**Matching a target volume per atom in GaSb (zinc blende) by varying the biaxial strain in the (110) plane**

For GaSb (zinc blende), a volume per atom of 27.90 Å³ is wanted, within 0.05 Å³. The biaxial strain in the (110) plane that gives it is found from LDA calculations in GPAW. Runs are possible only at 0, +0.8, +1.6 and +2.4 %.

A first run at 0 % gives 27.60 Å³. The present value is too low. The side to search is set by a known relation: stretching a crystal usually gives it more volume. Accordingly +0.8 % is used. It yields 27.92 Å³.

This is within the tolerance, and the search ends. For exactly 27.90 Å³, about +0.750 % would be needed. This is found by interpolation between the runs.